Which of these 12 crystals that contain bromine reaches a band gap of 1.0 eV within 0.2 eV? Running them in turn with PBEsol in VASP 6.6.1. Below is the formation energy for every candidate, taken from earlier calculations.

```
candidate             formation energy (eV/atom)
Ag5BrCl4 (C2/m)                          -0.4084
K2IBr (P4/mmm)                           -1.7185
TlBiBr4 (Cmmm)                           -0.8598
Li4IBr3 (Pm-3m)                          -1.5794
Ag2IBr (R3m)                             -0.3604
In6Br3N (Fm-3m)                           0.1076
LaYBr3Cl3 (P3)                           -2.2541
YCd2BiBr2O4 (Pm)                         -1.7073
Cs2Pb2Br3Cl3 (P-4m2)                     -1.4666
CsRbPb2Br6 (P4/mmm)                      -1.3654
Cd2BiBr (P3m1)                           -0.1724
Ca2I3Br (C2/m)                           -1.8819
```

Among crystals that contain bromine, earlier results link a higher formation energy to a smaller band gap in most cases. The choice follows this.

Run 1 is Cd2BiBr. Its band gap comes out at 0.0 eV. Too low a result points to a lower formation energy, and Ag5BrCl4, at -0.4084 eV/atom, is calculated next, yielding 0.6 eV. Under target, so lower formation energy next. Candidate CsRbPb2Br6, formation energy -1.3654 eV/atom. Result: 1.4 eV. From the last two results, a straight line points to a formation energy of about -0.8869 eV/atom. Ran TlBiBr4 (-0.8598 eV/atom): 1.1 eV. The crystal we looked for is found. The search ends.